Sulfur-doped crystals that contain selenium with a desired change in volume per atom

Which of 10 sulfur-doped crystals that contain selenium has a change in volume per atom of -0.6 %, within 0.1 %? We calculate the change in volume per atom one candidate at a time with PET-MAD-S 1.6 in UPET 0.3.1.

The distance to the site's neighbours of each candidate is known from earlier calculations, as listed below.

```
candidate    crystal structure                     defect  mean distance to neighbours (Å)
OsSe2                     Pa-3  S-doped, cell of 24 atoms                            2.446
PbSe                 rock salt  S-doped, cell of 32 atoms                            3.035
Zn2TeSe                     P2  S-doped, cell of 24 atoms                            2.421
ZnCd5Hg2Se8                 Cm  S-doped, cell of 32 atoms                            2.567
Cu3SbSe4                 I-42m  S-doped, cell of 32 atoms                            2.326
CdSe               zinc blende  S-doped, cell of 32 atoms                            2.566
K3BaSe2Cl               P4/mmm  S-doped, cell of 28 atoms                            3.114
Cu3PSe4                 Pmn2_1  S-doped, cell of 32 atoms                            2.251
MgHgSe2                  P-4m2  S-doped, cell of 32 atoms                            2.536
BaCu2Se2                I4/mmm  S-doped, cell of 25 atoms                            2.366
```

Earlier results for sulfur-doped crystals that contain selenium show that a larger distance to the site's neighbours mostly goes with a larger change in volume per atom, which guides the choice.

First, S-doped K3BaSe2Cl is calculated: -0.1 %.

This is too high, so a crystal with a smaller distance to the site's neighbours follows: S-doped PbSe (3.035 Å), giving -0.6 %.

This crystal meets the target of -0.6 %, ending the search after two runs.